This section determines the pressure at which Al3Cu3Ir2 (P-6m2) attains a lattice parameter c of 7.6439 Å, within 0.0050 Å, using PBE calculations carried out in VASP 6.6.1. Calculations are available at 0, 2, 4 and 6 GPa and at no other settings.

Starting at 0 GPa gives a value of 7.6822 Å. It is known that pressure usually shortens the lattice parameters. Given a value that is too high, the search turns to 4 GPa, where the result is 7.6117 Å. A straight line through the last two runs reaches the target at about 2.2 GPa. The nearest available setting is 2 GPa, which gives 7.6458 Å. With this result inside the tolerance, the search stops here, having taken three runs.